## Worked exercise: finding the thickness of a film with (10-10) faces that gives MgS (wurtzite) a chosen mean nearest-neighbour distance

Problem: at which thickness of a film with (10-10) faces does the mean nearest-neighbour distance of MgS (wurtzite) reach 2.378 Å, within 0.002 Å? We answer this with calculations using LDA in GPAW. Runs are possible only at the settings 3.5, 7, 10.5 and 13.9 Å.

Start with a run at 7 Å. This gives 2.344 Å. The value falls short of the target. We do not yet know the direction of change, so a second run is made at 10.5 Å. The result is 2.365 Å.

That step was in the right direction, but too short. The next run is at 13.9 Å. It yields 2.378 Å. This lies within the tolerance, so we are done.